For ZnO (rock salt), the minimum direct gap depends on the biaxial strain in the (111) plane. The search seeks a minimum direct gap of 1.78 eV, within 0.02 eV. The calculations use FLEUR MaX-R8.1 with PW91. All structures were first relaxed with PBE. The values were then calculated on these structures. The possible settings are -2, -1, 0, +1 and +2 %. Values between them were not calculated.

The first run, at 0 %, gives 1.96 eV. This lies above the target. To find the direction, a run at +1 % follows. It yields 1.77 eV. This is within the tolerance, and the search ended. Interpolation between the runs gives exactly 1.78 eV at about +0.95 %.